# Bismuth-doped crystals: search for a prescribed change in volume per atom

The aim is to identify which of 14 bismuth-doped crystals has a change in volume per atom of 2.660 %, within 0.300 %. The change in volume per atom is calculated for one candidate at a time, using PBEsol in VASP 6.6.1.

The following table gives the distance to the site's neighbours of each candidate, taken from previous calculations.

| candidate | crystal structure | defect | mean distance to neighbours (Å) |
|---|---|---|---|
| Sn2TeS | R-3m | Bi-doped, cell of 28 atoms | 3.018 |
| La4Sb3 | I-43d | Bi-doped, cell of 28 atoms | 3.357 |
| Nb2CN | P-3m1 | Bi-doped, +2% biaxial strain in the (0001) plane, cell of 36 atoms | 2.416 |
| TiTaO4 | Cmmm | Bi-doped, −1% biaxial strain in the (100) plane, cell of 24 atoms | 2.230 |
| Si3Sn | P3m1 | Bi-doped, cell of 36 atoms | 2.656 |
| ScTe | NiAs type | Bi-doped, cell of 36 atoms | 3.160 |
| Al2CdSe4 | I-4 | Bi-doped, cell of 35 atoms | 2.865 |
| MgO | rock salt | Bi-doped, cell of 32 atoms | 2.340 |
| Mg2Cd2Te3Se | R3m | Bi-doped, cell of 32 atoms | 2.830 |
| SiGeO4 | C222_1 | Bi-doped, cell of 24 atoms | 2.107 |
| Li5TiP3 | C2/c | Bi-doped, cell of 36 atoms | 2.682 |
| Ge3N4 | I-43d | Bi-doped, cell of 28 atoms | 2.179 |
| AlAgTe2 | R-3m | Bi-doped, cell of 28 atoms | 2.930 |
| HfSiGeSnO8 | Imm2 | Bi-doped, cell of 48 atoms | 2.189 |

In earlier results for bismuth-doped crystals, those with a larger distance to the site's neighbours have mostly shown a smaller change in volume per atom. The search makes use of this relation when selecting candidates.

1. Starting with Bi-doped Li5TiP3, the result obtained is 3.558 %.
2. Being above the target, this result points to a crystal with a larger distance to the site's neighbours. Bi-doped Al2CdSe4, whose distance to the site's neighbours is 2.865 Å, gives 2.696 %.

With this result the search is complete after two runs. The crystal matches 2.660 % within the tolerance.